Task: find the pressure that brings the mean nearest-neighbour distance of Sr2TaBiO6 (Pmm2) to 2.0995 Å (tolerance 0.0009 Å). Method: PET-OMat-S, program: UPET. Runs can be carried out at 0, 2, 4, 6 and 8 GPa and at no other setting.

The first run, at 0 GPa, gives 2.1067 Å. The last result is too high, and pressure usually brings the atoms closer together. Accordingly, 2 GPa is tried next. It yields 2.1019 Å. Not yet far enough. Continuing to 4 GPa yields 2.0972 Å. Between 2 GPa and 4 GPa there is no further setting, and the target 2.0995 Å falls between their results. Neither is within the tolerance. The best available setting is 4 GPa, which gives 2.0972 Å. Interpolating linearly gives an estimate of about 3.0 GPa.